Goal for AlBP2 (P-4m2): find the biaxial strain in the (110) plane that gives a minimum optical phonon frequency of 181 cm⁻¹, to within 1 cm⁻¹. Runs are done in VASP 6.6.1 at the PBE level. Calculations are limited to -2.25, -1.5, -0.75 and 0 %.

Starting at 0 %, the calculation gives 191 cm⁻¹. Too high on the first run, which already used an extreme setting. The remaining choices all lie on one side. Trying −0.75 %: 188 cm⁻¹. Straight-line estimate: −2.50 %. The run at −2.25 %, nearest to it, yields 182 cm⁻¹. Done after three runs. The setting −2.25 % gives 182 cm⁻¹.